We ask at which pressure the volume per atom of LuAuSn (half-Heusler) reaches 24.3 Å³ within 0.1 Å³, and answer this with PBE calculations in GPAW. We compute this quantity only at 0, 1, 2 and 3 GPa.

Starting at 0 GPa, we obtain a value of 24.6 Å³. So far the value is too high. The known trend that pressure lowers the volume per atom points toward 2 GPa, and the run there produces 24.0 Å³. A straight line through the last two runs reaches the target at about 1.0 GPa. The nearest available setting, 1 GPa, gives 24.3 Å³. The result meets the tolerance, and no further runs are needed.